The task is to find the biaxial strain in the (010) plane at which Hf2Ti5NbSi8 (Pmm2) has a density of 6.224 g/cm³, give or take 0.010 g/cm³. We use r2SCAN in the unnamed code and try one setting after another. Only -2.4, -1.2, 0, +1.2 and +2.4 % are available as settings for the runs, and any answer must be chosen from among them.

Our first calculation, at 0 %, yields 6.082 g/cm³. With a value that is too low, we can use what physics tells us to pick the next setting. In this case stretching a crystal usually lowers its density, which points toward -2.4 %, and that setting gives 6.227 g/cm³.

The result lies within the tolerance, which means the search is finished. Reaching 6.224 g/cm³ took two runs. Interpolating between the calculated points, we estimate that the value would be exactly 6.224 g/cm³ at roughly -2.35 %.